The aim is to find which of 11 crystals of space group Cm that contain arsenic has a formation energy of -0.1361 eV/atom, within 0.0100 eV/atom. The formation energy is calculated with PBEsol in Quantum ESPRESSO 7.5, one candidate at a time.

The mean atomic mass is already known for each candidate and is listed in the following table.

```
candidate	mean atomic mass (u)
Al3Ga2As2N3	41.23
Nb4AsP3	67.43
GaIn4Sb2As3	99.73
Ga5InAs6	76.08
AlGa3In2AsP5	57.97
Ga3InAs2P2	66.97
Ga5SbAs2P2	68.22
Ga4In2AsP5	61.53
AlGaIn4As3P3	72.81
Al5In3Sb2As2P4	62.29
Al3Ga2As3P2	50.71
```

The search is guided by a trend seen in earlier results for crystals of space group Cm that contain arsenic, where a higher mean atomic mass mostly comes with a higher formation energy.

1. The first candidate is Al3Ga2As3P2, and its formation energy comes out as -0.4227 eV/atom.
2. To raise the value toward the target, we move to a higher mean atomic mass with Ga5SbAs2P2, whose mean atomic mass is 68.22 u. Its result is -0.2874 eV/atom.
3. Since the last result is too low, Ga5InAs6 is chosen next for its higher mean atomic mass of 76.08 u. The calculation gives -0.2717 eV/atom.
4. As the result falls short of the target, we turn to a crystal with a higher mean atomic mass, namely GaIn4Sb2As3 (99.73 u), which yields -0.1391 eV/atom.

This is the crystal the search was looking for, so no further candidates need to be checked.